For Mo (bcc), the density of states near the Fermi level depends on the share of Mo replaced by W. Runs with WC in FLEUR are used to find where it equals 0.49 states/eV per atom, within 0.01 states/eV per atom. The crystal structures had been relaxed beforehand with a different method, r2SCAN. Calculations can be run only at the settings 0, 50, 75 and 100 %.

The search starts at 0 %, where the value is 0.69 states/eV per atom.

With the first run at the edge of the range and its value too high, one side of the range is closed. The next run is at 75 %. Its value is 0.53 states/eV per atom.

The last two runs define a straight line. It meets the target at roughly 94 %, so the next run is at 100 %. The value is 0.49 states/eV per atom.

The result falls within the tolerance around the target. The search is complete after three runs.